This search looks for the biaxial strain in the (001) plane at which TaNbAl2O8 (Cm) reaches a volume per atom of 11.978 Å³, within 0.030 Å³. I ran the calculations with PBEsol in the unnamed code. My runs are restricted to a fixed set of settings, namely 0, +1.2, +2.4 and +3.6 %.

At 0 %, the first result was 11.763 Å³. At this point the result is too low. I know that stretching a crystal usually gives it more volume, so the next setting to try is +2.4 %. It gave 12.175 Å³. A straight line through the last two runs reaches the target at about +1.3 %. The nearest available setting is +1.2 %, which gave 11.967 Å³. The result lies within the tolerance of the target, so no further runs are needed.

The following table gives each run I performed, in the order in which it was done.

| strain (%) | volume per atom (Å³) |
|---|---|
| 0 | 11.763 |
| 2.4 | 12.175 |
| 1.2 | 11.967 |